The question here is at which biaxial strain in the (001) plane the minimum direct gap of SrS (rock salt) reaches 4.353 eV, within 0.007 eV. I answered it with G0W0@PBE calculations in VASP 6.6.1. Before these calculations, the structures had been relaxed with PBEsol. Keep in mind that we can run it at -1.5, -0.75, 0, +0.75 and +1.5 %, and at no other setting.

At 0 %, the first calculation gave 4.396 eV. That is too high, and from one run alone it isn't clear which way to go, so the second run was at +1.5 %. It gave 4.448 eV. A linear estimate from the last two runs gives about -1.24 %. The next run was therefore at -1.5 %, the nearest available setting, with a result of 4.302 eV. Going by a straight line through the last two points, the target should be reached near -0.45 %. The nearest available setting, -0.75 %, gave 4.353 eV. With 4.353 eV at -0.75 %, the target is met. In all, this took four runs.